For Y2GeO5 (C2/c), a mean nearest-neighbour distance of 1.9158 Å is wanted, within 0.0005 Å. The biaxial strain in the (100) plane that gives it is found from PBEsol calculations in VASP. Available settings: -2.4, -1.2, 0, +1.2 and +2.4 %. No other settings can be run.

A first run at 0 % gives 1.9184 Å. -2.4 % is chosen next. The reason is that the current value is too high and stretching a crystal usually moves its atoms apart. The run at -2.4 % gives 1.9129 Å. By a linear estimate, about -1.1 % is needed. This is rounded to -1.2 %. There, 1.9159 Å is obtained. The tolerance is met, so no further runs are needed.